Which of these 13 crystals of space group R-3m has a minimum direct gap of 0.55 eV, within 0.10 eV? The minimum direct gap is calculated with PW91 in FLEUR, one candidate at a time. The structures used here come from an earlier relaxation with PBEsol. Here is the mean atomic mass of every candidate, known beforehand:

| candidate | mean atomic mass (u) |
|---|---|
| NaBiSe2 | 97.5 |
| CdPbSe2 | 119.4 |
| NaYSe2 | 67.5 |
| RhAgO2 | 60.7 |
| YGaN2 | 46.7 |
| B | 10.8 |
| Mg3ZnO4 | 25.3 |
| ScGaN2 | 35.7 |
| SiGe | 50.4 |
| Mg3ZnSn2O8 | 36.0 |
| Pb5Se2S3 | 129.0 |
| CuRhO2 | 49.6 |
| GaAlN2 | 31.2 |

For crystals of space group R-3m, earlier results point to a rule: a higher mean atomic mass usually means a smaller minimum direct gap. That guides the choice of candidates.

First up is B. Its minimum direct gap comes out at 1.78 eV.

Since that is too high, we pick SiGe, whose mean atomic mass is higher at 50.4 u. Its result is 0.50 eV.

This is the crystal the search was after, found after two runs.